A target minimum optical phonon frequency sought within crystals of space group Amm2 that contain arsenic

The aim is to identify, among 11 crystals of space group Amm2 that contain arsenic, one whose minimum optical phonon frequency equals 87 cm⁻¹ within 2 cm⁻¹. Each candidate is calculated separately in UPET using PET-OMat-S.

Previous calculations give the following values of the bulk modulus for the candidates.

```
candidate   bulk modulus (GPa)
Al4SbAsP2                   67
Zn3GaNi3As                 114
In4SbAs2P                   46
Al8As5P3                    72
AlIn3BiAs3                  45
AlB3As4                    103
Fe2SbAs                    102
In8As5P3                    52
Al2B2AsP3                  106
TaNb5As6                   161
Al4SbAs2P                   63
```

Previous results for crystals of space group Amm2 that contain arsenic suggest that the minimum optical phonon frequency is mostly higher when the bulk modulus is higher, and the candidates are chosen accordingly. In8As5P3 is taken as the starting candidate, and its minimum optical phonon frequency is found to be 46 cm⁻¹. Too low. The search turns to Al2B2AsP3, whose bulk modulus of 106 GPa is higher, and finds 101 cm⁻¹. Linear estimation from the two latest results points to a bulk modulus near 92 GPa. The remaining candidate closest to this is Fe2SbAs (102 GPa), for which the result is 46 cm⁻¹. This lies below the target. With its higher bulk modulus of 103 GPa, AlB3As4 is calculated next and gives 87 cm⁻¹. This lies within the tolerance around the target of 87 cm⁻¹, so this crystal is the one sought. The search required four runs.